Matching the minimum direct gap of TiSnPb2O6 (Pmm2) to a goal through the biaxial strain in the (010) plane

The question here is at which biaxial strain in the (010) plane the minimum direct gap of TiSnPb2O6 (Pmm2) reaches 1.63 eV, within 0.01 eV. We answer it with vdW-DF-cx calculations in SIESTA. Before these calculations, all structures were relaxed with PBE. The available settings are limited to 0, +0.5, +1 and +1.5 %.

At 0 %, the first calculation yields 1.71 eV. The first run already used a setting at one end of the range, and its result came out too high. That leaves only the settings on one side, so the next run uses +0.5 %, which gives 1.66 eV. The last two runs, joined by a straight line, put the target at roughly +0.80 %. At +1 %, the closest setting to that, the result is 1.63 eV. This is close enough to the target, and no further runs are needed.